### Finding the biaxial strain in the (001) plane that sets the density of Ba2CaWS6 (I4/m)

At what biaxial strain in the (001) plane does the density of Ba2CaWS6 (I4/m) reach 4.61 g/cm³, to within 0.01 g/cm³? We answer this with calculations using PET-MAD-S 1.6 in UPET. The calculations can be carried out only at the following settings: -3, -2, -1 and 0 %.

At 0 % the calculation gives 4.56 g/cm³.

It is known that stretching a crystal usually lowers its density. With the present result too low, that points us towards −1 %, and the calculation there gives 4.62 g/cm³.

This is within the tolerance, so the search stops here.

To hit 4.61 g/cm³ exactly, interpolation between the runs points to a setting of about −0.83 %.